For AlIn3SbP3 (Amm2), the volume per atom should be 27.9 Å³, within 0.1 Å³. Which share of P replaced by As gives this? PET-MAD-S 1.6 calculations in UPET are used to find out. We can run the calculation at 0, 33.3, 66.7, 83.3 and 100 % only.

Start at 100 %. The result is 28.6 Å³. Run one used an end setting and came out too high. That leaves settings on one side only. Next is 83.3 %, which gives 28.2 Å³.

From the last two runs, a straight line puts the target at about 71 %. The nearest setting is 66.7 %. There we get 27.9 Å³. The result is close enough to 27.9 Å³. The search ends after three runs.